This section reports on a search among 10 crystals that contain zinc for one with an elastic constant C13 of 84.73 GPa, with a tolerance of 2.00 GPa. Each candidate is calculated in turn with PBEsol in VASP.

Earlier calculations provide the mean nearest-neighbour distance for every candidate, as set out in the following table.

```
candidate           mean nearest-neighbour distance (Å)
ZnHgS2 (R3m)                                      2.376
MgZn2AsP (P3m1)                                   2.513
Zn2PBr (P-6m2)                                    2.484
ZnTe (P6_422)                                     2.664
Mg4ZnCdO6 (P-3m1)                                 2.131
Mg3ZnGe2O8 (P-3m1)                                1.854
RbZnBr3 (P6_3/mmc)                                2.816
Mg5Zn2O7 (R-3m)                                   2.106
Zn3CdTe3Se (P3m1)                                 2.606
ZnCdHgSe3 (P3m1)                                  2.546
```

Earlier results for crystals that contain zinc show that those with a larger mean nearest-neighbour distance mostly have a lower elastic constant C13, and this guides the choice of candidates.

The first candidate is RbZnBr3, whose elastic constant C13 comes out as 6.26 GPa. The result lies below the target. Accordingly, Mg5Zn2O7 was selected, whose mean nearest-neighbour distance of 2.106 Å is smaller. Its calculation yielded 85.13 GPa. The result matches the target of 84.73 GPa, so this is the crystal that was looked for.